The question here is at which pressure the lattice parameter a of Al4GeC2 (R3m) reaches 3.1092 Å, within 0.0040 Å. It is answered with LDA calculations in CP2K. For this question the available runs cover 0, 4, 8, 12 and 16 GPa only.

The search begins at 16 GPa, where the result is 3.0842 Å. Given that pressure usually shortens the lattice parameters, a result that is too low calls for a move toward 12 GPa. The run there gives 3.1067 Å. The answer is therefore 12 GPa, with a value of 3.1067 Å, reached in two runs.